### How to set the strain along [0001] under uniaxial stress so that In5BiSb4 (R3m) reaches a chosen volume per atom

The question is at which strain along [0001] under uniaxial stress the volume per atom of In5BiSb4 (R3m) reaches 34.13 Å³, within 0.02 Å³. I answered it with PET-OMAD-S+D3(BJ) calculations in UPET. You can't pick an arbitrary value here. Runs are possible only at 0, +0.75, +1.5 and +2.25 %.

A first calculation at 0 % comes out at 33.98 Å³. At this point the result is too low. The physics helps here: stretching a crystal usually gives it more volume. So +1.5 % is the sensible next step, and it returns 34.24 Å³. Drawing a straight line through the last two points puts the target near +0.87 %. The closest setting I can use is +0.75 %, and it gives 34.12 Å³. That meets the target within the tolerance, and the search ends here.